**Selecting from crystals of four elements by maximum zone-centre phonon frequency without LO shift**

Among 13 crystals of four elements, we look for one with a maximum zone-centre phonon frequency without LO shift of 873.43 cm⁻¹, within 20.00 cm⁻¹. Each candidate is calculated in turn, using LDA in the unnamed code.

For reference, the table below lists the bulk modulus of every candidate, taken from earlier calculations.

| candidate | structure | bulk modulus (GPa) |
|---|---|---|
| SiGe2SnO8 | C2/m | 249.1 |
| ZnCd2Te2Se | Imm2 | 52.6 |
| ScAlGa2O6 | R3 | 228.0 |
| LaAl2BiO6 | P4/mmm | 220.3 |
| MnGaNiRh | Pmmm | 212.5 |
| Ga2In3As2P3 | Imm2 | 72.1 |
| CaCoNiSi2 | I-4m2 | 126.8 |
| Cs2TiI5Br | I4mm | 17.3 |
| AlGa3SbP3 | Pmm2 | 79.1 |
| ZrHfAs3Se | P4mm | 128.0 |
| La2MnCoO6 | Fm-3m | 228.8 |
| HfSiGe2O8 | Cmm2 | 256.6 |
| WSiGe2O8 | C2/m | 253.7 |

Among crystals of four elements, a higher bulk modulus has mostly gone together with a higher maximum zone-centre phonon frequency without LO shift in earlier results, and we use this to choose.

Our first choice is WSiGe2O8. Its maximum zone-centre phonon frequency without LO shift is 813.74 cm⁻¹. The result lies below the target. We therefore move to HfSiGe2O8, with a higher bulk modulus of 256.6 GPa, and obtain 878.55 cm⁻¹. Since the result lies within the tolerance, this is the crystal sought and no further candidates need checking.